Which pressure gives AlGa2P3 (Cm) a change in volume per atom of −4.0 %, within 0.1 %? Runs with r2SCAN in VASP settle it. Runs can be done only at 1, 2, 3 and 4 GPa.

At 2 GPa, the first result is −2.1 %. That is too high, and one run does not show which way to go, so a second run follows at 3 GPa: −3.1 %. A straight line through the last two runs reaches the target near 3.9 GPa. The nearest available setting is 4 GPa, which gives −4.0 %. That meets the target −4.0 % within the tolerance. Search complete after three runs.